Setting the density of LiMgMn3ZnO8 (R3m) by means of biaxial strain in the (0001) plane

At which biaxial strain in the (0001) plane does the density of LiMgMn3ZnO8 (R3m) come to 4.75 g/cm³, within 0.01 g/cm³? The search answers this with PBEsol calculations in Quantum ESPRESSO. Calculations are available only at -2.25, -1.5, -0.75 and 0 %.

The first run is at -2.25 %. It gives 4.87 g/cm³.

A result that is too high calls for a change of setting. The change is chosen because stretching a crystal usually lowers its density. -0.75 % is taken next. It yields 4.78 g/cm³.

By a straight line through the last two results, the target lies at about -0.25 %. Of the available settings, 0 % is nearest. It yields 4.73 g/cm³.

No setting meets the tolerance. The target of 4.75 g/cm³ falls between the results for -0.75 % and 0 %. These two settings are neighbours. 0 % comes closest, at 4.73 g/cm³. Linear interpolation puts the target at about -0.30 %.